I looked for one of 12 films that contain gallium with a band gap of 0.7 eV within 0.1 eV, calculating the candidates one by one with r2SCAN in VASP.

Earlier calculations already give us the mean nearest-neighbour distance for every candidate, listed here:

```
candidate          crystal structure    film  mean nearest-neighbour distance (Å)
SrAl2GaAs(11-20)                P3m1   4.2 Å                                2.622
Ga2InSb3(010)                   Imm2  20.2 Å                                2.678
Al2GaIn2P5(11-20)                R3m   4.0 Å                                2.329
Ga4CdAs4S(11-20)                 R3m   8.0 Å                                2.409
GaAu(001)                       Pnma  12.6 Å                                2.609
GaIn3P4(010)                      Cm   8.1 Å                                2.433
Ga2O3(0001)                     R-3c  11.2 Å                                1.887
Ga2In3P5(100)                     C2  18.0 Å                                2.422
AlGaInAs3(11-20)                P3m1   4.2 Å                                2.430
GaAlAs2(11-20)                   R3m   4.0 Å                                2.386
GaIn2Sb2As(010)                 Imm2  13.3 Å                                2.635
LuGa3(111)                Cu3Au type  12.0 Å                                2.875
```

I chose candidates with one trend in mind: in earlier results for films that contain gallium, those with a larger mean nearest-neighbour distance tend to have a smaller band gap. First up was SrAl2GaAs(11-20), at 0.9 eV. Being above the target, this pointed towards a larger mean nearest-neighbour distance, so I took Ga2InSb3(010) next, with a mean nearest-neighbour distance of 2.678 Å, and got 0.7 eV. So this is the crystal in question, and the search ended after two runs.